### Selection of a crystal from crystals of space group Imm2 that contain phosphorus by its bulk modulus

Among 13 crystals of space group Imm2 that contain phosphorus, a crystal with a bulk modulus of 96.55 GPa, within 5.00 GPa, is sought. Calculations with MACE-MPA-0 in MACE are carried out for one candidate after another. The formation energy of each candidate, known from earlier calculations, is listed in the following table.

\begin{tabular}{lr}
\hline
candidate & formation energy (eV/atom) \\
\hline
AlIn4AsP4 & -0.29 \\
Al3BiAsP & -0.28 \\
In3AsP2 & -0.24 \\
Al5P3N2 & -0.77 \\
GaIn4AsP4 & -0.26 \\
Ga5P3N2 & -0.30 \\
In2BAsP2 & -0.04 \\
In7Sb4P3 & -0.14 \\
B3P2N & -0.33 \\
Al3AsP2 & -0.58 \\
VMoP2 & -0.73 \\
Ta3As2P & -0.62 \\
Al2In3P5 & -0.39 \\
\hline
\end{tabular}

For crystals of space group Imm2 that contain phosphorus, earlier results indicate that the bulk modulus mostly falls as the formation energy rises. Candidates were therefore chosen on this basis.

First, Ta3As2P is calculated, giving a bulk modulus of 202.21 GPa.

The last value lies above the target. Moving to a higher formation energy, In7Sb4P3 (-0.14 eV/atom) is calculated, and 49.10 GPa is obtained.

A straight line through the last two results puts the target at a formation energy of about -0.29 eV/atom. Of the remaining candidates, AlIn4AsP4 comes closest (-0.29 eV/atom), and it gives 69.83 GPa.

The last value lies below the target. Moving to a lower formation energy, Al2In3P5 (-0.39 eV/atom) is calculated, and 83.06 GPa is obtained.

Since the value is too low, a candidate with a lower formation energy is chosen. Al3AsP2 (-0.58 eV/atom) gives 93.55 GPa.

The target 96.55 GPa is thereby met, so this crystal was taken as the one looked for.